We search for the biaxial strain in the (0001) plane that brings the in-plane stress of Zr2Nb6C3N5 (P3m1) to 5.73 GPa, within 1.00 GPa, using PET-MAD-S 1.6 calculations in UPET. Calculations are available only at -3, -1.5, +1.5 and +3 %.

The first run, at -3 %, gives -11.01 GPa.

The value so far is too low. Since more stretching needs more tensile stress, the next setting is -1.5 %, which gives -5.97 GPa.

Fitting a straight line to the last two runs puts the target near +2.0 %. At +1.5 %, the nearest available setting, the result is 5.89 GPa.

The result is within tolerance, which ends the search after three runs.